The question is at which share of Mn replaced by Ti the formation energy of Ca2Mn3O8 (C2/m) comes to -2.7709 eV/atom, within 0.0700 eV/atom. It is settled by PBEsol calculations run in the unnamed plane-wave code. The settings open to us are limited to 0, 33.3, 66.7 and 100 %.

The first run, at 33.3 %, gives -2.5701 eV/atom.

That is too high, and one run does not show which way to go, so a second run is made at 66.7 %. It gives -2.9133 eV/atom.

No setting meets the target of -2.7709 eV/atom. The results of 33.3 % and 66.7 %, neighbouring settings, lie on either side of it, but neither is within the tolerance. Closest is 66.7 %, with -2.9133 eV/atom. A straight line between the two results reaches -2.7709 eV/atom at about 53 %.